This search covers 13 films that contain nitrogen and looks for a minimum direct gap of 0.71 eV within 0.06 eV, using PBEsol as implemented in VASP for one candidate after another.

Earlier calculations give the mean nearest-neighbour distance for each candidate, as listed below.

```
candidate	crystal structure	film	mean nearest-neighbour distance (Å)
InAlN2(010)	Pmc2_1	17.3 Å	1.946
MgZnNF(11-20)	P-6m2	5.3 Å	1.957
GaB2N3(100)	Imm2	6.8 Å	1.581
Al2GaN3(11-20)	P3m1	4.7 Å	1.831
AlBN2(11-20)	P3m1	5.7 Å	1.547
CaGeN2(110)	I-42d	3.8 Å	1.910
BC2N(110)	P222_1	5.1 Å	1.392
InN(11-20)	–	7 Å, In at the surface	2.099
Si15P2N18(0001)	–	7 Å, P at the surface	1.713
Ga3As2N(100)	Imm2	7.5 Å	2.085
Al2InN3(10-10)	–	8 Å, In at the surface	1.900
LiZnN(110)	half-Heusler	5.2 Å	2.034
Sc5AlN6(10-10)	P31m	5.4 Å	2.012
```

To pick candidates we lean on earlier results for films that contain nitrogen: those with a larger mean nearest-neighbour distance mostly have a smaller minimum direct gap. The first candidate is BC2N(110). Its minimum direct gap comes out as 1.56 eV. Too high. The next candidate is Si15P2N18(0001), with a larger mean nearest-neighbour distance of 1.713 Å, and it gives 1.71 eV. The value for Si15P2N18(0001) moved the wrong way, which shows that the mean nearest-neighbour distance is not the whole story. We keep going. To bring the value down we choose a larger mean nearest-neighbour distance: InN(11-20) has 2.099 Å and gives 0.67 eV. This is close enough to the target of 0.71 eV, and the search ends with this crystal after three runs.